Finding a crystal of the right elastic constant C12 among crystals that contain bismuth

The task is to find which of 11 crystals that contain bismuth has an elastic constant C12 of 98.5 GPa, within 3.0 GPa. The elastic constant C12 is calculated for one candidate at a time, with PET-MAD-S 1.6 in UPET 0.3.1.

We begin from the volumes per atom obtained in earlier calculations, shown for each candidate in the table that follows.

```
candidate	structure	volume per atom (Å³)
GaInBiAs	P-4m2	30.15
SrZrPt2Bi2	R3m	26.12
Na2VBiO6	R3	12.70
Sr2BiH	P4/mmm	31.28
CaZrPd4Bi2	R-3m	20.60
Ba4BiSb	I4mm	43.70
Mg4Bi2O9	P-3c1	11.48
Rb2CuBiF6	P4/mmm	18.31
Ca4AlBi	P4mm	33.14
In2CuBiSe2	I-4m2	28.74
AlGa4Bi5	I-4	32.19
```

Since earlier results for crystals that contain bismuth show that a larger volume per atom mostly comes with a lower elastic constant C12, we choose the next candidate with this in mind.

1. The search starts with CaZrPd4Bi2, for which the result is 76.7 GPa.
2. That is too low, so the next candidate should have a smaller volume per atom: Mg4Bi2O9, with 11.48 Å³, which gives 100.0 GPa.

This crystal satisfies the target of 98.5 GPa, which ends the search.